Which of 12 crystals of three elements has an effective hole mass of 1.09 mₑ, within 0.04 mₑ? Candidates are calculated one at a time with HSE06 in VASP. Before these calculations, the structures were relaxed with PBEsol. We list the minimum direct gap of the candidates in the table below. The values are taken from earlier calculations.

| candidate | minimum direct gap (eV) |
|---|---|
| Cd6TeS5 (P31m) | 2.0 |
| Hg6TeS5 (P31m) | 0.3 |
| Al3AsP2 (P3m1) | 3.3 |
| CaTiO3 (Amm2) | 4.5 |
| ZnCd3Te4 (P-43m) | 1.7 |
| ZnCd3S4 (P-43m) | 2.4 |
| ScBN2 (P3m1) | 3.2 |
| InBN2 (P3m1) | 1.9 |
| PbTiO3 (Amm2) | 3.5 |
| Al2AsP (Pmn2_1) | 2.3 |
| MgZnO2 (I-42d) | 3.7 |
| GaBN2 (P3m1) | 4.8 |

The choice of candidates is guided by earlier results for crystals of three elements. In these, the effective hole mass is mostly larger when the minimum direct gap is larger.

1. Candidate 1 is Cd6TeS5. Its effective hole mass is 0.41 mₑ.
2. This result is too low, so the next candidate should have a larger minimum direct gap. It is CaTiO3, with a minimum direct gap of 4.5 eV, and gives 1.22 mₑ.
3. From a straight line through the last two results, the target lies at a minimum direct gap of about 4.1 eV. The next candidate is MgZnO2, with 3.7 eV. Its result is 1.26 mₑ.
4. The value for MgZnO2 went the wrong way. This shows that the minimum direct gap is not the only factor. Since the value is too high, ScBN2 is taken next for its smaller minimum direct gap of 3.2 eV. The result is 1.06 mₑ.

The result agrees with the target of 1.09 mₑ within the tolerance. This crystal is the one looked for.